### Finding a crystal with a required change in volume per atom among point defects in crystals that contain cadmium

Here we search 13 point defects in crystals that contain cadmium for one with a change in volume per atom of 0.96 %, accepting a deviation of 0.20 %. The calculations, made one candidate at a time, use r2SCAN+rVV10 in the unnamed code. Earlier calculations have already given the distance to the site's neighbours of every candidate. These values are collected in the following table.

```
candidate      crystal structure                      defect  mean distance to neighbours (Å)
ZnCd2Te3                    Imm2  In-doped, cell of 30 atoms                           2.9300
BeCdGe2As4                   I-4  Sb-doped, cell of 40 atoms                           2.6923
Cd3Hg2S5                     R3m                      20% Bi                           2.8939
CdAg2SnSeS3                   Cm  Co-doped, cell of 32 atoms                           2.3193
Cd2SnO4                     Pbam  Al-doped, cell of 28 atoms                           1.9524
Mg2ZnCd2HgTe6                 C2                    16.7% In                           2.8709
Al4CdP4Se                    R3m   S-doped, cell of 40 atoms                           2.4772
CdCu2SnTe2Se2               Fmm2  Ag-doped, cell of 32 atoms                           2.6782
Cd5HgSe5S                     R3  Sb-doped, cell of 48 atoms                           2.7853
CdGeAs2                    I-42d  Ag-doped, cell of 40 atoms                           2.5510
CdSn5S6                       Pm  In-doped, cell of 24 atoms                           2.6759
Mg3Zn2CdO6                  P31m  Li-doped, cell of 36 atoms                           1.9515
MgCdSe2                     P3m1   I-doped, cell of 36 atoms                           2.9914
```

Within point defects in crystals that contain cadmium, earlier results show that the change in volume per atom is mostly larger when the distance to the site's neighbours is larger. This observation guides the choice that follows. For the first run we choose In-doped CdSn5S6, and obtain −1.51 %. The result lies below the target. We therefore turn to I-doped MgCdSe2, which has a larger distance to the site's neighbours of 2.9914 Å, and obtain 2.72 %. A linear estimate from the last two results suggests a distance to the site's neighbours of roughly 2.8601 Å. Among those left, Mg2ZnCd2HgTe6 with 16.7% In is the nearest, at 2.8709 Å. Its result is 0.97 %. With this result we have found the crystal we were looking for, and no further candidates need to be examined.